### Selecting from crystals of space group P-6m2 that contain carbon by density of states near the Fermi level

To find a density of states near the Fermi level of 0.635 states/eV per atom, within 0.020 states/eV per atom, among 13 crystals of space group P-6m2 that contain carbon, we calculate the density of states near the Fermi level of single candidates in turn, with LDA in Quantum ESPRESSO. Below is the volume per atom of each candidate, taken from earlier calculations.

```
candidate  volume per atom (Å³)
MnAu3B2C2                11.453
ZrTiC2                   10.989
CrBC                      7.057
MnPd3B2C2                 9.927
Sc2CO                    13.315
In2CO                    14.818
MoBC                      8.262
VBC                       7.288
Na2Hg2SeC                20.766
Ga2CO                    11.279
MnNi3B2C2                 7.847
MnRh3B2C2                 9.275
TaNbC2                   10.747
```

To choose the next candidate, we use a trend seen in earlier results for crystals of space group P-6m2 that contain carbon: where the volume per atom is larger, the density of states near the Fermi level is mostly lower.

The first candidate is In2CO, and its density of states near the Fermi level comes out as 0.124 states/eV per atom. The result is below the target. We therefore try CrBC, with a smaller volume per atom of 7.057 Å³, and obtain 0.700 states/eV per atom. Joining the last two results by a straight line, we expect the target at a volume per atom near 7.933 Å³. The closest remaining candidate is MnNi3B2C2 (7.847 Å³), which gives 0.599 states/eV per atom. Too low, then, and so the next candidate should have a smaller volume per atom. We take VBC (7.288 Å³) and find 0.639 states/eV per atom. The search is finished, since this crystal comes close enough to 0.635 states/eV per atom. It took four runs.